**Search among crystals that contain magnesium for a given minimum direct gap**

Task: find, among 16 crystals that contain magnesium, a crystal whose minimum direct gap is 0.57 eV (tolerance 0.10 eV). Method: LDA, program: FLEUR MaX-R8.1, one candidate per run. The structures used here are those relaxed with PBEsol.

The following table lists the mean atomic mass of the candidates, which is known beforehand.

\begin{tabular}{lr}
\hline
candidate & mean atomic mass (u) \\
\hline
SrMg2As2 (P-3m1) & 57 \\
NaLaMg4P4 (P2/m) & 38 \\
Mg4As2Te (P-6m2) & 54 \\
Mg3CdO4 (Pm-3m) & 31 \\
MgTiO3 (R-3) & 24 \\
MgH2 (rutile) & 9 \\
MgZnO2 (Pmn2\_1) & 30 \\
Mg3P2 (P-3m1) & 27 \\
MgO (P4\_2/mnm) & 20 \\
CaMg2N2 (P-3m1) & 23 \\
MgSe (rock salt) & 52 \\
RbKMg2F6 (P4/mmm) & 29 \\
BaMg2Bi2 (P-3m1) & 121 \\
MgZn3O4 (Amm2) & 36 \\
MgZnSe2 (R-3m) & 62 \\
MgZnO2 (P-4m2) & 30 \\
\hline
\end{tabular}

Within crystals that contain magnesium, earlier results show that candidates with a higher mean atomic mass mostly have a smaller minimum direct gap. The next candidate is chosen accordingly.

The first candidate is MgSe. Its minimum direct gap comes out at 2.39 eV.

To lower the result, MgZnSe2 is taken next, with a higher mean atomic mass of 62 u. It gives 0.52 eV.

This is the crystal that was looked for. The search took two runs.